Biaxial strain in the (001) plane required for a target volume per atom in K2PtCl6 (Fm-3m)

Target: a volume per atom of 25.24 Å³ for K2PtCl6 (Fm-3m), within 0.03 Å³. Variable: biaxial strain in the (001) plane. Method: r2SCAN in GPAW. The available settings are limited to -2.25, -1.5, -0.75 and 0 %.

At 0 % the result is 25.68 Å³.

Stretching a crystal usually gives it more volume. With the value too high, the next run uses -1.5 % and gives 25.26 Å³. The run at -1.5 % meets the target of 25.24 Å³ with 25.26 Å³, after two runs.